Target: a volume per atom of 24.71 Å³ (within 0.02 Å³) for Sn2SeS (R-3m). The biaxial strain in the (11-20) plane is varied and each setting is calculated with PBEsol in VASP. The entries for this crystal cover -1.5, -1, -0.5 and 0 % and no other settings.

Starting at -1.5 %, the run gives 24.55 Å³. The last result is too low. As stretching a crystal usually gives it more volume, the next candidate is -1 %, whose run gives 24.70 Å³. The result lies within the tolerance, and the search stops here.